This workflow looks for the pressure that brings the band gap of C4S3Cl4 (P-1) to 1.96 eV, allowing a deviation of 0.01 eV, and answers the question with EV93 calculations in VASP. Structural relaxation was carried out earlier with HSE06+D3, and the relaxed structures served as input for these calculations. Calculations are limited to a fixed set of settings, namely 0, 1, 2 and 3 GPa.

Starting at 1 GPa, the workflow obtains 2.04 eV. Because the result is too high and one run cannot tell which way to go, 2 GPa is tried as a second setting, giving 1.96 eV. Since the result falls inside the tolerance, the search is complete after two runs.